Which strain along [0001] under uniaxial stress gives the wanted density for Si3Ge3N8 (R-3m)

The density of Si3Ge3N8 (R-3m) should come to 5.31 g/cm³, within 0.01 g/cm³. I search over the strain along [0001] under uniaxial stress, with PBEsol in VASP. Runs are possible at -2.4, -1.2, 0, +1.2 and +2.4 % only.

At 0 % the result is 5.41 g/cm³. So far the result is too high. I know that stretching a crystal usually lowers its density. That points to +1.2 %, and there I got 5.36 g/cm³. The last two points, joined by a straight line, put the target near +2.4 %. Closest available: +2.4 %. It gives 5.31 g/cm³. That is within the tolerance, so I stop here.